Our target is a density of 4.461 g/cm³ for GaAlAs2 (P3m1), with a tolerance of 0.006 g/cm³. The quantity to vary is the pressure. Calculations are done with PBE in VASP 6.6.1. Runs are possible only at the settings 0, 0.5, 1, 1.5 and 2 GPa.

The first run is at 1 GPa. It gives 4.396 g/cm³. The value so far is too low. We know that pressure raises the density. This tells us which side to search. The next setting is 2 GPa, and it gives 4.459 g/cm³. That is close enough to 4.461 g/cm³. No further run is needed.